At which biaxial strain in the (100) plane does the strain normal to the plane of CoSbO4 (I-4m2) reach 0.4 %, within 0.1 %? PBEsol calculations in SIESTA 5.4.2 are used to find out. Runs are available only at -1.6, -0.8, +0.8 and +1.6 %.

The first run, at +0.8 %, gives -0.4 %. Because a crystal that is stretched in a plane usually gets thinner across it, a value that is too low calls for a move toward -1.6 %. That run gives 0.8 %. From the last two runs, a straight line places the target at roughly -0.80 %, so the nearest available setting, -0.8 %, is run next and gives 0.4 %. The result matches the target of 0.4 % within the tolerance, so the search stops after three runs.